## Screening crystals of space group R3 by elastic constant C13

We search 13 crystals of space group R3 for an elastic constant C13 of 86.59 GPa, with a tolerance of 3.00 GPa. Candidates are calculated one by one using PET-OMat-S in UPET 0.3.1.

Previous calculations provide the volume per atom of each candidate. The table lists them.

```
candidate    volume per atom (Å³)
Ag6WSiO8                    15.96
AlGa5Sb3P3                  25.41
Ge7C5                       14.06
TiTaMn2O6                   11.79
ZrFe2PbO6                   12.49
MnZnSn2O6                   12.27
Ni3RuSn4                    16.69
AlGa5Sb3As3                 26.97
Si11C                       18.33
Fe4Si3Ge                    11.37
Sc2AlFeO6                   10.65
Ti2ZnNiO6                   10.53
Li2NbVO6                    10.43
```

For crystals of space group R3, earlier results link a larger volume per atom to a lower elastic constant C13 in most cases. The choice of candidates follows this rule.

The search begins with TiTaMn2O6, which gives 100.23 GPa. The value is too high. Ge7C5, with a larger volume per atom of 14.06 Å³, comes next and gives 19.46 GPa. Drawing a straight line through the last two results gives a volume per atom of about 12.17 Å³ for the target. Next, then, is MnZnSn2O6 (12.27 Å³), with 81.89 GPa. The search ends without a match. Based on the results so far and the search rule, the wanted crystal should have a volume per atom between 11.79 Å³ and 12.27 Å³, but none of the untried candidates falls in that range. The closest result came from MnZnSn2O6, with 81.89 GPa.